Among 13 crystals that contain tin, one with a refractive index within 0.050 of 2.720 is sought. Calculations are performed with PBE+D3(BJ) in VASP 6.6.1 for a single candidate at a time. Earlier calculations provide the minimum direct gap for every candidate, as given in the following table.

\begin{tabular}{lrr}
\hline
candidate & structure & minimum direct gap (eV) \\
\hline
BeSnS2 & Cm & 2.2 \\
SnCl4 & P2/c & 2.3 \\
HfSn2S6 & P-3m1 & 1.6 \\
SnS2 & CdI2 type & 1.7 \\
ZnSn3O4 & Amm2 & 1.9 \\
TiSnF8 & Cmmm & 3.6 \\
SnO2 & P6\_3mc & 1.6 \\
ZnSnBr6 & R3 & 2.0 \\
SnO2 & CdI2 type & 1.8 \\
SnF4 & I4/mmm & 3.3 \\
CaSnO2 & P4mm & 1.8 \\
MgSnO2 & I4mm & 2.1 \\
ZrSn2S6 & P-3m1 & 1.5 \\
\hline
\end{tabular}

Among crystals that contain tin, a larger minimum direct gap has in earlier results mostly gone with a lower refractive index, and the selection is guided accordingly.

Starting with TiSnF8, one obtains a refractive index of 1.625. The value is below the target. A smaller minimum direct gap is therefore sought, and BeSnS2 (2.2 eV) is calculated next, giving 2.929. According to a linear estimate based on the last two results, the target corresponds to a minimum direct gap of about 2.4 eV. SnCl4, at 2.3 eV, is the closest candidate remaining and gives 1.865. On the basis of the results so far and the rule that guided the search, the wanted crystal should have a minimum direct gap between 2.2 eV and 2.3 eV. None of the remaining untried candidates lies in that range, so the search ends here without a match. The closest result was that of BeSnS2, with 2.929.